Which pressure gives AuSbO2 (R-3m) a density of 9.16 g/cm³, within 0.05 g/cm³? To find out, we calculate the density with MACE-MPA-0 in MACE 0.3.16 at several settings. We can carry out runs at 0, 2.5, 5 and 10 GPa and at no other settings.

Starting at 0 GPa, we find 8.23 g/cm³. So far the value is too low. Physics gives a clear hint here: pressure raises the density. Following that hint, we move to 2.5 GPa and obtain 8.52 g/cm³.

A straight line through the last two runs reaches the target at about 8.0 GPa. The nearest setting available is 10 GPa, which gives 9.19 g/cm³. The search is finished, since this value is close enough to 9.16 g/cm³. It took three runs.

Here are all the runs from this section, arranged in the order in which they were performed.

```
pressure (GPa)  density (g/cm³)
0                          8.23
2.5                        8.52
10                         9.19
```